Task: find the pressure at which the volume per atom of VCoB2 (I-4m2) reaches 8.180 Å³, within 0.010 Å³. Calculations with r2SCAN in the unnamed plane-wave code answer this. Permitted settings for the runs are 0, 2.5, 5 and 7.5 GPa. Intermediate values are not available.

Starting at 7.5 GPa gives 8.111 Å³. The current value is too low, and pressure lowers the volume per atom. The search therefore moves to 5 GPa. The result there is 8.174 Å³. With this result inside the tolerance, the search ends. It took two runs.